Calculations with PET-OMat-S, performed in UPET 0.3.1, are used to determine the strain along [110] under uniaxial stress at which La2MgGe2 (P4/mbm) attains a density of 5.771 g/cm³, to within 0.005 g/cm³. The set of settings at which calculations were possible is limited to -3, -2, -1 and 0 %.

At 0 %, the initial run yields 5.674 g/cm³.

The value obtained so far is too low. Since stretching a crystal usually lowers its density, the next run uses -2 %, which gives 5.737 g/cm³.

On a linear estimate from the last two points, the target should be reached at roughly -3.1 %. At -3 %, the nearest setting available, the calculation gives 5.770 g/cm³.

The target is thus reached within the tolerance, and the search ends here.

All of the calculations mentioned in the preceding paragraphs are summarised below in chronological order.

| strain (%) | density (g/cm³) |
|---|---|
| 0 | 5.674 |
| -2 | 5.737 |
| -3 | 5.770 |